The strain along [0001] under uniaxial stress needed for a target minimum direct gap in GaN (wurtzite)

We want the strain along [0001] under uniaxial stress at which GaN (wurtzite) has a minimum direct gap of 1.949 eV, to within 0.002 eV. To find it we run PBEsol in Quantum ESPRESSO 7.5 at several settings. Calculations can be done at -1.6, -0.8, 0, +0.8 and +1.6 %, and at no other setting.

Our first setting is +1.6 %. It gives 1.753 eV. With the first run at an end of the range and its value too low, there is just one side left to search. Next in line is 0 %, giving 1.895 eV. Fitting a straight line to the last two runs gives an estimate of about -0.61 %. We take -0.8 %, as close as we can get, and obtain 1.949 eV. That is close enough to 1.949 eV to count, so the search ends after three runs.